Task: find which of 15 aluminium vacancies had a defect formation energy of 3.22 eV, within 0.30 eV. The defect formation energy was calculated with PBEsol in VASP, one candidate at a time.

Known from previous calculations, the outward shift of the neighbours of the candidates was as follows.

<table>
<tr><th>candidate</th><th>crystal structure</th><th>defect</th><th>mean outward shift of neighbours (Å)</th></tr>
<tr><td>GaAl3As4</td><td>R3m</td><td>Al vacancy (site 3 of 3), −2% biaxial strain in the (0001) plane, cell of 31 atoms</td><td>−0.2</td></tr>
<tr><td>InAlN2</td><td>P3m1</td><td>Al vacancy, cell of 35 atoms</td><td>0.4</td></tr>
<tr><td>TiTa2NbAl12</td><td>Pmmm</td><td>Al vacancy (site 5 of 6), cell of 31 atoms</td><td>0.0</td></tr>
<tr><td>Al2SnPbO6</td><td>R3</td><td>Al vacancy (site 2 of 2), cell of 39 atoms</td><td>0.2</td></tr>
<tr><td>V2AlC</td><td>P6_3/mmc</td><td>Al vacancy, cell of 31 atoms</td><td>0.0</td></tr>
<tr><td>ZrAl2</td><td>P6_3/mmc</td><td>Al vacancy (site 2 of 2), cell of 35 atoms</td><td>−0.2</td></tr>
<tr><td>YAlPd</td><td>P-62m</td><td>Al vacancy, cell of 26 atoms</td><td>0.0</td></tr>
<tr><td>GaAl3N4</td><td>P-42m</td><td>Al vacancy (site 1 of 2), −3% biaxial strain in the (001) plane, cell of 31 atoms</td><td>0.2</td></tr>
<tr><td>Al4BiAs3</td><td>P3m1</td><td>Al vacancy (site 3 of 4), cell of 31 atoms</td><td>−0.5</td></tr>
<tr><td>ScAl3O6</td><td>R3</td><td>Al vacancy (site 3 of 3), cell of 39 atoms</td><td>0.2</td></tr>
<tr><td>Al2O3</td><td>R3m</td><td>Al vacancy (5-fold site), cell of 34 atoms</td><td>0.0</td></tr>
<tr><td>AlIn2As3</td><td>I-4m2</td><td>Al vacancy, cell of 29 atoms</td><td>−0.3</td></tr>
<tr><td>Al5Rh4Ir</td><td>P4/m</td><td>Al vacancy (next to 8 Rh), cell of 29 atoms</td><td>0.0</td></tr>
<tr><td>AlN</td><td>zinc blende</td><td>Al vacancy, cell of 31 atoms</td><td>0.2</td></tr>
<tr><td>Al4RuOs</td><td>C2/m</td><td>Al vacancy (next to 9 Al, 3 Os and 2 Ru), cell of 35 atoms</td><td>0.0</td></tr>
</table>

Among aluminium vacancies, a larger outward shift of the neighbours had mostly gone with a higher defect formation energy in earlier results. The search was steered by this. A first calculation on the Al vacancy in AlN gave a defect formation energy of 6.48 eV. Too high, so a crystal with a smaller outward shift of the neighbours was taken next: the Al vacancy in V2AlC (outward shift of the neighbours 0.0 Å). It gave 3.14 eV. The value fell within the tolerance, so the search ended with this crystal.